Which of the crystals of space group R-3m has the wanted elastic constant C12

The aim is to find, among 14 crystals of space group R-3m, a crystal whose elastic constant C12 is 50.65 GPa, to within 7.00 GPa. Candidates are calculated one after the other using CHGNet 0.3.0 in the chgnet package.

The table below lists the mean nearest-neighbour distance of each candidate, taken from earlier calculations.

| candidate | mean nearest-neighbour distance (Å) |
|---|---|
| RbKPt2O3 | 2.29 |
| TiTaO4 | 2.10 |
| TiVO4 | 2.02 |
| Lu2C | 2.41 |
| GaP | 2.36 |
| CdNiO2 | 2.21 |
| HfVO4 | 2.08 |
| Li4Co3RuO8 | 2.01 |
| GaSb | 2.60 |
| Y2C | 2.48 |
| Co3CuPd4O8 | 1.95 |
| HfGeO4 | 2.13 |
| Ni3Cu2SbO8 | 1.97 |
| CoCu3Pd4O8 | 1.95 |

In earlier results for crystals of space group R-3m, the ones with a larger mean nearest-neighbour distance mostly had a lower elastic constant C12. This serves as a guide for the search.

The first crystal calculated is HfGeO4. Its elastic constant C12 is 213.60 GPa. To bring the value down, a crystal with a larger mean nearest-neighbour distance is needed. GaSb, with a mean nearest-neighbour distance of 2.60 Å, gives 36.76 GPa. That is below the target. Next comes Y2C, with a smaller mean nearest-neighbour distance of 2.48 Å, and it gives 45.61 GPa. That matches 50.65 GPa within the tolerance, so this crystal is the one sought, found after three runs.